### The share of Te replaced by Se at which CdTe (zinc blende) reaches a set volume per atom

At which share of Te replaced by Se does the volume per atom of CdTe (zinc blende) come to 34.074 Å³, within 0.300 Å³? The search answers this with bond-order calculations in LAMMPS 22 Jul 2025. Calculations are available only at 0, 25, 50, 75 and 100 %.

Run 1 is at 50 % and gives 30.630 Å³.

This is below the target. A second point is needed to see the trend. At 0 % the value is 34.089 Å³. This value is close enough to the target. The search is complete.